It is to be determined at which strain along [100] under uniaxial stress a density of 7.06 g/cm³ ± 0.01 g/cm³ is obtained for BiI (C2/m). PET-OMat-S+D3(BJ) calculations are run in UPET for this. Runs may be carried out at 0, +1, +2 and +3 %, and at no other settings.

A starting run at 0 % yields 7.09 g/cm³. Because stretching a crystal usually lowers its density, a value that is too high indicates on which side the next setting should lie. The setting +1 % was taken and yielded 7.06 g/cm³. With this, the target of 7.06 g/cm³ is met within the tolerance, and the search is ended.